Adjusting biaxial strain in the (0001) plane to reach a chosen band gap in Ag3AsSe3 (R3c)

Aim: find the biaxial strain in the (0001) plane at which the band gap of Ag3AsSe3 (R3c) reaches 0.87 eV, within 0.01 eV. Calculations with vdW-DF in SIESTA 5.4.2 answer this. The structures used here come from a relaxation with r2SCAN. That step came first. The available settings are -1.5, -0.75, 0, +0.75 and +1.5 %. No other setting can be run.

The search starts at +0.75 %. The result is 1.00 eV. The result lies above the target. A second run at 0 % is needed to find the direction. It gives 0.94 eV. Drawing a straight line through the last two results points to about -0.87 %. The next run is at -0.75 %, the nearest possible. It gives 0.87 eV. The run at -0.75 % gives 0.87 eV. This meets the target of 0.87 eV. Total: three runs.

Each run described above appears in the table, in the order in which it was made.

```
strain (%)	band gap (eV)
0.75	1.00
0	0.94
-0.75	0.87
```